Problem: which of the 12 crystals that contain magnesium has a band gap of 2.42 eV, to within 0.10 eV? The band gap is calculated with PBEsol in Quantum ESPRESSO, one candidate at a time.

From earlier calculations, the formation energies of the candidates are as follows.

```
candidate    structure  formation energy (eV/atom)
Ca2MgCdI2N2       Cmm2                      -0.762
MgAg2GeS4         Aem2                      -0.540
MgSi2GeN4          I-4                      -0.757
MgCo3O4             Pm                      -1.122
CaMgCr4O8        F-43m                      -2.258
Mg3CdCu4O8          Pm                      -1.287
BaMgTi2O6          R3m                      -2.965
CaMg3CdO5         Imm2                      -2.397
NaMgF3            Pnma                      -3.238
MgGePb2N4         Aem2                       0.129
Mg3Cu2Ag3         C222                      -0.100
Mg3Hg2O5          Immm                      -1.696
```

For crystals that contain magnesium, earlier results show the band gap is mostly smaller where the formation energy is higher. That points the way.

Candidate 1 is Mg3Hg2O5, with a band gap of 0.00 eV. The result is too low, so a crystal with a lower formation energy comes next: BaMgTi2O6, with a formation energy of -2.965 eV/atom. It gives 2.55 eV. Since the value exceeds the target, we choose a higher formation energy: CaMg3CdO5 (-2.397 eV/atom), which gives 2.30 eV. Conclusion: the search, which took three runs, did not turn up a suitable crystal. By the guiding rule and the values obtained, the formation energy ought to lie between -2.965 eV/atom and -2.397 eV/atom. No untried candidate is in that range. The result nearest to it came from CaMg3CdO5, at 2.30 eV.